Question: at which biaxial strain in the (001) plane does the in-plane stress of Cu2Sb (P4/nmm) reach -1.528 GPa, within 0.200 GPa? Calculations with PET-OMAD-S in UPET answer it. Runs are possible only at -1.5, -0.75, +0.75 and +1.5 %.

We start at +0.75 % and get 0.876 GPa. Because more stretching needs more tensile stress, a value that is too high calls for a step toward -0.75 %. That run yields -0.970 GPa. By a straight line through the two latest runs, the target falls at about -1.20 %. The closest setting, -1.5 %, yields -1.993 GPa. -1.5 % and -0.75 % sit next to each other in the list of settings. Their results enclose -1.528 GPa, but each misses it by more than the tolerance. The search stops here with -1.5 % as the closest, at -1.993 GPa. A straight line between the two points crosses the target near -1.16 %.